Using LDA in VASP, we searched for the strain along [0001] under uniaxial stress at which Cd6TeSe5 (R3) has a density of 5.82 g/cm³, within 0.01 g/cm³. Only -2, -1, 0, +1 and +2 % are available as settings for the runs.

The first run, at 0 %, gives 5.87 g/cm³.
The current result is too high. Because stretching a crystal usually lowers its density, the search moved to +1 %, which gave 5.85 g/cm³.
A straight line through the last two runs points to about +2.5 %. The run at +2 %, the nearest setting, gives 5.82 g/cm³.
The search stops here, since the result matches 5.82 g/cm³ within the tolerance.